The question is which of 14 crystals of space group P-6m2 that contain carbon reaches an elastic constant C13 of 251.5 GPa to within 8.0 GPa. Candidates are calculated one after another with MACE-MPA-0 in MACE. Earlier calculations give the following values of mean nearest-neighbour distance for the candidates.

| candidate | mean nearest-neighbour distance (Å) |
|---|---|
| ZrW4C5 | 2.200 |
| TaMoC2 | 2.219 |
| HfTa6SiC4 | 2.306 |
| Ga2CO | 2.067 |
| Ca3ZrAs2C | 2.671 |
| Ca3TaAs2C | 2.626 |
| Hf4ZnPbC2 | 2.464 |
| ZrHfCN | 2.305 |
| ZrTaAlC | 2.389 |
| Ti4AlInC2 | 2.326 |
| Zr6AlSiC4 | 2.405 |
| HfW4C5 | 2.197 |
| Zr4AlCdC2 | 2.506 |
| TiNbAlC | 2.322 |

Among crystals of space group P-6m2 that contain carbon, earlier calculations indicate that a larger mean nearest-neighbour distance usually goes with a lower elastic constant C13, and the search is guided accordingly.

1. HfTa6SiC4 is calculated first, giving an elastic constant C13 of 191.8 GPa.
2. The result falls short of the target. The next candidate therefore has a smaller mean nearest-neighbour distance: HfW4C5 (2.197 Å), which gives 248.4 GPa.

This is the crystal that was sought, and the search ends.